## A crystal with a chosen minimum direct gap among crystals that contain germanium

Which of these 11 crystals that contain germanium comes to a minimum direct gap of 1.0 eV, within 0.1 eV? Each is calculated in turn with WC using FLEUR. All structures were taken after a relaxation with rev-vdW-DF2.

The mean atomic mass of each candidate is already known and listed below.

| candidate | mean atomic mass (u) |
|---|---|
| GeBiSb3Te7 (P3m1) | 128.34 |
| MgGe2SnS5 (P3m1) | 49.84 |
| Ge2BiSbTe5 (P3m1) | 123.78 |
| Ge2Sb2Te5 (P-3m1) | 114.09 |
| Sc4GeTe7 (P-3m1) | 95.47 |
| GeTe (Pnma) | 100.11 |
| GeTe (rock salt) | 100.11 |
| GeSb2Te3Se (R3m) | 111.13 |
| InGe2BiS5 (P3m1) | 69.93 |
| GeBi4Te7 (P-3m1) | 150.15 |
| ScGeBiTe4 (R3m) | 119.57 |

Within crystals that contain germanium, earlier results link a higher mean atomic mass to a smaller minimum direct gap in most cases. This points the search to the next candidate.

Starting with ScGeBiTe4, we obtain a minimum direct gap of 0.8 eV.

Since the value falls short of the target, Sc4GeTe7 follows, with a lower mean atomic mass of 95.47 u. It yields 1.0 eV.

With a value this close to the target of 1.0 eV, this crystal is the answer, found after two runs.